## Finding the share of Pb replaced by Sn at which MgPbSeS (R3m) reaches a target lattice parameter b

We want the share of Pb replaced by Sn at which MgPbSeS (R3m) has a lattice parameter b of 4.0037 Å, give or take 0.0020 Å. To find it we run PBE calculations with VASP 6.6.1. Now, runs can be done at 0, 33.3, 66.7 and 100 %, but not at any other setting.

We start at 33.3 %, which gives 4.0252 Å.

We're too high, and we need a second point to see the trend, so we run at 66.7 %. The result is 4.0145 Å.

Right direction, not enough distance, so we push on to 100 %, which gives 4.0034 Å.

That result is within the tolerance, and the search ends.